### Target mean nearest-neighbour distance for SiO2 (P3_221): search over the pressure

This page records a search for the pressure that gives SiO2 (P3_221) a mean nearest-neighbour distance of 1.611 Å, within 0.001 Å. All runs were made with PBEsol in the unnamed code. Runs can be performed at the following settings only: 0, 4, 8 and 12 GPa.

First, 0 GPa is tried. This gives 1.619 Å. Because pressure usually brings the atoms closer together, a value that is too high indicates on which side the next setting should lie. The setting 4 GPa was taken and yielded 1.615 Å. About 8.0 GPa is obtained as a linear estimate from the last two runs. 8 GPa is the nearest setting available, and 1.611 Å is found there. Since the tolerance is satisfied, the search stops at this point, after three runs.

For reference, all runs are collected below in the order in which they were made.

| pressure (GPa) | mean nearest-neighbour distance (Å) |
|---|---|
| 0 | 1.619 |
| 4 | 1.615 |
| 8 | 1.611 |